The question is which of 8 crystals of space group Pm that contain oxygen has a band gap of 1.89 eV, within 0.08 eV. Candidates were calculated one after another with optB88-vdW using VASP. Relaxation of the crystal structures had been carried out with PBEsol before these calculations.

The candidates are listed below together with their known mean atomic mass.

| candidate | mean atomic mass (u) |
|---|---|
| K2TaNbO6 | 45 |
| TaNbP2O8 | 39 |
| Ba3PbS4O12 | 47 |
| BaPb3S4O12 | 54 |
| ZrTi2Pb3O9 | 64 |
| TaNbBi2O8 | 68 |
| TaNbAs2O8 | 46 |
| ZrHfTiGeO8 | 43 |

In the search, use was made of the tendency, seen in earlier results for crystals of space group Pm that contain oxygen, of a higher mean atomic mass to go mostly with a larger band gap.

First, Ba3PbS4O12 was calculated, yielding a band gap of 4.33 eV. A crystal with a lower mean atomic mass was needed after this high value, and TaNbP2O8, at 39 u, was calculated, giving 1.74 eV. Too low a result led to the choice of a crystal with a higher mean atomic mass, namely ZrHfTiGeO8 (43 u), which yielded 1.93 eV. Since the result corresponds to the target of 1.89 eV, this crystal was taken as the one sought.